### Finding a crystal with a set minimum direct gap among crystals of four elements

The target is a minimum direct gap of 9.845 eV, within 0.200 eV. The candidates are 15 crystals of four elements. Each run uses HSE06@PBE in GPAW on one candidate. The crystal structures had been relaxed with PBEsol before these calculations. The mean atomic mass is known for all candidates. The table lists it.

```
candidate,mean atomic mass (u)
CsLiTa2O6 (Fm-3m),59.8
Ba2Al2HgO6 (R-3m),56.8
Ba2SrSeO6 (Fm-3m),53.7
RbLiTa2O6 (Fm-3m),55.0
RbSO2F (P2_1/m),33.7
TaAlN2O (C2/m),50.4
Al2GaInO6 (P-3m1),33.5
Hf2SiGeO8 (I-4m2),48.8
LaMg2TaO6 (C2/m),46.4
SrLiAlF6 (P312),26.2
MgPb4SeS4 (Cm),106.0
MgZnTeSe (P3m1),74.1
Sr3CaHF7 (Amm2),36.4
KLaHf2O6 (P4/mmm),63.1
Na4PdPtC4 (P-3m1),44.2
```

Within crystals of four elements, the minimum direct gap is mostly smaller where the mean atomic mass is higher. This rule from earlier results directs the search.

Ba2Al2HgO6 is calculated first. It gives 2.534 eV. The result is too low. So the search turns to a lower mean atomic mass. The choice is SrLiAlF6, at 26.2 u. Its result is 9.816 eV. The target of 9.845 eV is reached within the tolerance. This crystal is the answer, found after two runs.